Using the unnamed code at the PBEsol level, I search for the strain along [001] under uniaxial stress that brings the mean nearest-neighbour distance of TiVO4 (P-42_1m) to 1.883 Å, with a tolerance of 0.001 Å. Only the settings -3, -2, -1 and 0 % could be computed, so the answer has to be chosen from among them.

I start at 0 % and obtain 1.893 Å.

At this point my result was too high. It is known that stretching a crystal usually moves its atoms apart, so the next setting I chose was −1 %, and it yielded 1.891 Å.

Moving on in the same direction to −2 %, since the last step fell short, I find 1.887 Å.

A straight line through the last two runs reaches the target at about −3.0 %. The nearest available setting is −3 %, which gives 1.883 Å.

This matches the target of 1.883 Å within the tolerance, so I stopped the search after four runs.